Here, 12 crystals that contain titanium are candidates for an effective electron mass of 0.903 mₑ, with a tolerance of 0.040 mₑ. Their effective electron masses are calculated singly with PBE, run in CP2K 2026.2, until one fits. The atomic positions and cell shapes come from a prior relaxation at the PBEsol level. The following table gives the band gap for every candidate, taken from earlier calculations.

| candidate | structure | band gap (eV) |
|---|---|---|
| ZrTiGe2O6 | I4mm | 1.6 |
| Ba2HfTiO6 | Amm2 | 2.8 |
| Ti4Pt4Sn3Pb | P-43m | 0.8 |
| Ti4Pt4SnPb3 | P-43m | 0.8 |
| SrMgHfTiO6 | Pmm2 | 2.7 |
| TiO2 | Pbca | 2.3 |
| Ti2N2O | Cmc2_1 | 2.1 |
| BaTiAl2O6 | P2_1/m | 1.7 |
| Zr2HfTiO8 | C2/m | 2.5 |
| Ba2ZrTiO6 | Amm2 | 2.7 |
| ZrTi3O8 | C222 | 2.2 |
| BaSrTi2O6 | Pm | 2.0 |

For crystals that contain titanium, earlier work suggests a general tendency: where the band gap is larger, the effective electron mass is mostly larger as well. The search makes use of this.

The search starts with Ba2HfTiO6, which gives 2.317 mₑ.

Too high, then. Moving to a smaller band gap leads to Ti4Pt4Sn3Pb (0.8 eV), for which the calculation returns 0.595 mₑ.

With the value below the target, ZrTiGe2O6 is chosen for its larger band gap of 1.6 eV. Its result is 0.431 mₑ.

Contrary to expectation, ZrTiGe2O6 lies further from the target. The band gap alone does not decide the outcome, and the search goes on. With the value below the target, TiO2 is chosen for its larger band gap of 2.3 eV. Its result is 1.524 mₑ.

The target should lie near a band gap of 1.9 eV, by a straight line through the last two results. BaSrTi2O6 has 2.0 eV, the nearest value left. The calculation gives 0.647 mₑ.

Linear estimation gives a band gap of about 2.1 eV for the target. Among the candidates left, Ti2N2O lies nearest at 2.1 eV, and its result is 0.921 mₑ.

With this value close to 0.903 mₑ, the search has found its crystal after six runs.